Searching crystals that contain aluminium for a target longitudinal speed of sound

The task is to find a crystal with a longitudinal speed of sound of 5.64 km/s, within 0.10 km/s, among 10 crystals that contain aluminium. Calculations run one by one with PET-OMAD-S in UPET. The mean nearest-neighbour distance of each candidate is known from earlier calculations. The table below lists them.

| candidate | mean nearest-neighbour distance (Å) |
|---|---|
| Al5In3Sb3As2P3 (Pm) | 2.480 |
| TiTaAl2 (P4/mmm) | 2.789 |
| Al3Ga6In2SbP12 (C2) | 2.385 |
| AlGaPN (P222_1) | 2.064 |
| Al2In2SbAs3 (Amm2) | 2.543 |
| LiAlSn (half-Heusler) | 2.761 |
| AlGaInSb3 (Imm2) | 2.688 |
| Al2AsP (P3m1) | 2.395 |
| AlCuAg2 (P4/mmm) | 2.750 |
| Al2Ga3InSb6 (P31m) | 2.664 |

Known trend for crystals that contain aluminium: as mean nearest-neighbour distance rises, longitudinal speed of sound mostly falls. The choice of candidates follows this.

The first candidate is AlCuAg2. Its longitudinal speed of sound comes out as 4.41 km/s. That is too low. Next comes a crystal with a smaller mean nearest-neighbour distance: Al5In3Sb3As2P3, at 2.480 Å. It gives 4.69 km/s. The result is below the target. Al3Ga6In2SbP12 has a smaller mean nearest-neighbour distance (2.385 Å) and is tried next. It gives 5.24 km/s. Too low. So the next pick has a smaller mean nearest-neighbour distance. AlGaPN, with 2.064 Å, gives 7.20 km/s. Search ended without a match. From the results so far and the search rule, the wanted crystal should have a mean nearest-neighbour distance between 2.064 Å and 2.385 Å. No untried candidate has a mean nearest-neighbour distance in that range. Closest result: Al3Ga6In2SbP12, at 5.24 km/s.